Searching crystals that contain caesium for a chosen band gap

We looked among 10 crystals that contain caesium for one whose band gap came to 2.33 eV, within 0.10 eV, calculating one candidate after another with PBE in VASP. Below are the candidates together with their formation energy, as found in earlier calculations.

| candidate | structure | formation energy (eV/atom) |
|---|---|---|
| CsRb3I2Br2 | I4/mmm | -1.7146 |
| CsNiCl3 | P6_3/mmc | -1.2473 |
| CsInPb2F6 | R3 | -2.2963 |
| Cs3RbCl4 | Cmmm | -1.9374 |
| Cs2Ni2PdSe4 | C2/m | -0.6976 |
| Cs4TiGeCl12 | R-3m | -1.6656 |
| Cs2GaAuI6 | P4/mmm | -0.8930 |
| CsLaTeSe | Pmm2 | -1.3938 |
| Cs4Sb3As2P | Cm | -0.4141 |
| Cs4PbBr6 | R-3c | -1.6798 |

This rule held for crystals that contain caesium in earlier results: those with a higher formation energy mostly had a smaller band gap. It shaped the order of the search. First came Cs2Ni2PdSe4, and its band gap turned out to be 0.66 eV. Too low, and the search moved to a lower formation energy, choosing CsNiCl3 (-1.2473 eV/atom), which gave 1.23 eV. With the result too low, the next pick was Cs4TiGeCl12, whose formation energy was lower at -1.6656 eV/atom. It gave 2.28 eV. This crystal met the target, and the search ended there.